The aim is to establish, by HSE06@PBE calculations in GPAW, the strain along [11-20] under uniaxial stress at which the minimum direct gap of InPO3 (R3m) equals 2.20 eV to within 0.01 eV. The geometries used here are those obtained from an earlier relaxation with rev-vdW-DF2. For this study, calculations are possible at -1.5, -0.75, 0, +0.75 and +1.5 % and at no other setting.

At 0 % the result is 2.16 eV.

Too low, and the direction is not yet known, so a second point was taken at +1.5 %, giving 2.07 eV.

Drawing a straight line through the two most recent results puts the target near -0.67 %. At -0.75 %, the closest available setting, the result is 2.20 eV.

That lies within tolerance, and no further runs are needed.